### Choice of biaxial strain in its plane for a target minimum direct gap in CdPb3O4 (single layer)

For CdPb3O4 (single layer) I look for the biaxial strain in its plane that brings the minimum direct gap to 1.690 eV within 0.010 eV. The runs are PBEsol calculations done in GPAW 26.7.0. Before these calculations I relaxed the crystal structures with a different method, rev-vdW-DF2. Only the settings 0, +0.8, +1.6 and +2.4 % are open to calculation.

Beginning with 0 %, I get 1.781 eV. I began at an extreme setting, and the value came out too high. That leaves the settings on a single side, and of these I take +1.6 % next. The result is 1.669 eV. The results at 0 % and +1.6 % fall on either side of the target. A run at +0.8 %, in between, gives 1.721 eV. No available setting meets the target. The neighbouring settings +0.8 % and +1.6 % give results on either side of 1.690 eV, and neither is close enough. I report +1.6 % as the closest, with 1.669 eV, and estimate by linear interpolation that the target would be reached at about +1.28 %.